### A target shear modulus among crystals that contain gallium

We are looking among 12 crystals that contain gallium for one with a shear modulus of 38 GPa, give or take 2 GPa. Each candidate is calculated separately with PET-OMAD-S+D3(BJ) in UPET 0.3.1. Earlier calculations give the formation energy of each candidate. The table below lists them.

```
candidate,structure,formation energy (eV/atom)
Sc5GaIn2N8,Cm,-1.38
Zn3AlGaN4,Cc,-0.36
AlGaInP3,Imm2,-0.33
AlGaInSb3,Cm,-0.02
AlGa5As4P2,R3,-0.31
Al2GaIn2N5,R3m,-0.69
Al3GaSbAs2P,Pm,-0.27
Ga4In4As3P5,Amm2,-0.22
GaInSb2,Ima2,-0.01
YGaN2,Pmc2_1,-1.11
Al2GaSb2As,I-4m2,-0.13
GaIn4Sb2As3,Cm,-0.07
```

In earlier results for crystals that contain gallium, the shear modulus was mostly lower where the formation energy was higher. This tells us which candidate to try next.

1. We start with GaIn4Sb2As3: 24 GPa.
2. Too low, which points to a lower formation energy. AlGa5As4P2, at -0.31 eV/atom, gives 39 GPa.

The search stops with this crystal, since it is the one we were looking for.